Among 11 crystals that contain sulfur, one with a shear modulus of 25 GPa to within 1 GPa was sought. Candidates were calculated one at a time with PET-OMat-S+D3(BJ) in UPET 0.3.1.

The formation energy of each candidate, known from earlier calculations, is listed in the following table.

| candidate | structure | formation energy (eV/atom) |
|---|---|---|
| SeS5 | C2 | -0.08 |
| GaTlSeS | P-6m2 | -0.35 |
| ZrPtS4 | C2/m | -0.97 |
| AlGaIn2S6 | R3 | -0.76 |
| ZnSnS3 | P3m1 | -0.55 |
| Sn3Se4S2 | R3 | -0.43 |
| Zn4TeSe2S | P-42m | -0.61 |
| ZrHfSeS3 | Cm | -1.60 |
| ZrHf2Se2S4 | P3m1 | -1.58 |
| GaInS3 | Cc | -0.69 |
| Si2SeS3 | P-3m1 | -0.62 |

In earlier results for crystals that contain sulfur, a higher formation energy usually came with a lower shear modulus. Candidates were selected with this in mind. The first candidate is SeS5, with a calculated shear modulus of 10 GPa. Below target. Next is ZrPtS4, chosen for its lower formation energy (-0.97 eV/atom), with the result 26 GPa. Hence this crystal is the one being looked for, and no further candidates need to be examined.